The question is at which biaxial strain in the (0001) plane the in-plane stress of MgZn4CuO6 (P3m1) reaches -3.41 GPa, within 0.60 GPa. Calculations with PBE in VASP answer it. Values can be obtained at -3, -1.5, +1.5 and +3 %, but not in between.

The first setting is +3 %. It gives 5.23 GPa. The next run uses +1.5 % and gives 2.86 GPa. This choice follows from the last result, which was too high, and from the fact that more stretching needs more tensile stress.

A straight line through the last two points crosses the target at about -2.5 %. The run at -3 %, the nearest setting, gives -6.42 GPa. A linear estimate from the last two runs puts the target near -1.5 %. The closest available setting is -1.5 %, which gives -3.16 GPa. That is within the tolerance, so no further run is needed.